Screening crystals that contain tungsten for a chosen minimum direct gap

Of 13 crystals that contain tungsten, one was sought with a minimum direct gap of 1.55 eV, within 0.03 eV. The minimum direct gap was calculated candidate by candidate, using LDA in GPAW 26.7.0 with local orbitals. Geometry: relaxed with r2SCAN+D3(BJ) prior to the calculations recorded here. Before the runs, the mean atomic mass of all candidates was available, as follows.

```
candidate   structure  mean atomic mass (u)
WMoSe2S2         P3m1                    84
WMoS4           P-6m2                    68
WMoSe4           Pmmn                    99
W2SeS3           P3m1                    90
WSeS            P-3m1                    98
WMoSe2S2           Pm                    84
WMoSe4             Cm                    99
W3MoTe2Se6       Pmm2                   115
W3MoSeS7           Pm                    79
Cu2WS4          I-42m                    63
WS3            P4/ncc                    70
WMoTe2S2           Cm                   100
WMoSe3S            Pm                    91
```

For crystals that contain tungsten, earlier results showed mean atomic mass and minimum direct gap moving in opposite directions: where the mean atomic mass was higher, the minimum direct gap was mostly smaller. The candidates were chosen accordingly.

Run 1 was on W3MoTe2Se6. The minimum direct gap came to 0.85 eV.

To bring the value up toward the target, a lower mean atomic mass was tried: W3MoSeS7, at 79 u, which gave 1.54 eV.

That matched the target of 1.55 eV within the tolerance, and the search among crystals stopped here.